# Screening crystals that contain sulfur for a target band gap

Target: a band gap of 1.035 eV, within 0.040 eV. Candidates: 10 crystals that contain sulfur. Method: OFR2 in VASP 6.6.1, one candidate at a time. The structures used here come from an earlier relaxation with r2SCAN+D3(BJ). Candidates and their known mean atomic mass:

| candidate | mean atomic mass (u) |
|---|---|
| TaS2 (P6_3/mmc) | 81.7 |
| W4SeS7 (Cm) | 86.6 |
| ZrTeS2 (Pm) | 70.7 |
| WS2 (R3m) | 82.7 |
| Sb2AsS2 (C2/m) | 76.5 |
| TaNbS4 (P-6m2) | 67.0 |
| TaWS4 (R3m) | 82.2 |
| Bi2TeS2 (R-3m) | 121.9 |
| TaS2 (CdI2 type) | 81.7 |
| WS2 (P6_3/mmc) | 82.7 |

Earlier results for crystals that contain sulfur show that those with a higher mean atomic mass mostly have a larger band gap. This guides the choice.

The first candidate is TaS2 (CdI2 type). Its band gap comes out as 0.000 eV.

Below the target, so we move to a higher mean atomic mass. Bi2TeS2 has 121.9 u and gives 1.226 eV.

This is too high. So a crystal with a lower mean atomic mass is next: W4SeS7, with 86.6 u. It gives 1.052 eV.

The search is complete. This is the crystal it was looking for.